# Finding the strain along [100] under uniaxial stress that gives Si2GeO6 (C2) a target minimum direct gap

We want to find the strain along [100] under uniaxial stress at which Si2GeO6 (C2) has a minimum direct gap of 6.726 eV, to within 0.006 eV, using HSE06 in VASP. Structure relaxation was done separately with PBE before the calculations shown here. The calculations can only be carried out at -2.4, -1.2, 0, +1.2 and +2.4 %, so the answer has to come from among these settings.

At 0 %, the first calculation yields 6.695 eV. Because the result is too low and the trend is not yet known, a second calculation follows at +2.4 %, with 6.632 eV. Drawing a straight line through the last two results puts the target near −1.2 %, so we run at −1.2 %, the closest setting available, and get 6.722 eV. This meets the tolerance, and the search is finished.